The band gap of Ga5SbAs2P2 (Cm) should come to 0.311 eV, within 0.007 eV. I searched for the biaxial strain in the (001) plane that does this, using LDA in SIESTA 5.4.2. The structures were relaxed with PBEsol before these calculations. The calculations can only be done at -1, 0, +1 and +2 %, so those are the values to pick from.

I started at 0 %. That gave 0.414 eV.

That was above the target, and one run can't show the direction. A second run at -1 % gave 0.454 eV.

A linear estimate from the last two runs puts the target near +2.6 %. I used +2 %, the closest setting available. The result was 0.308 eV.

This lies within the tolerance of the target. The search took three runs.